We calculate the lattice parameter a of 11 crystals of the CsCl type one by one with LDA in the unnamed plane-wave code until one lands within 0.02 Å of 2.84 Å. Each candidate's mean atomic mass is already known and appears below.

| candidate | mean atomic mass (u) |
|---|---|
| RbBr | 83 |
| RuAl | 64 |
| TiOs | 119 |
| HfOs | 184 |
| LiHg | 104 |
| ScAg | 76 |
| TiPd | 77 |
| TiPt | 121 |
| ZrOs | 141 |
| BePd | 58 |
| TiCo | 53 |

Among crystals of the CsCl type, those with a higher mean atomic mass mostly have a larger lattice parameter a, according to earlier results. We use this to choose the next candidate.

Starting with LiHg, we obtain 3.20 Å.

That is too high, so the next candidate has a lower mean atomic mass: BePd, at 58 u. It gives 2.77 Å.

A straight line through the last two results puts the target at a mean atomic mass of about 65 u. The closest remaining candidate is RuAl, at 64 u, and it gives 2.95 Å.

The search ends without a match. The results so far and the search rule put the wanted crystal at a mean atomic mass between 58 u and 64 u, but no untried candidate falls in that range. The closest result belongs to BePd, at 2.77 Å.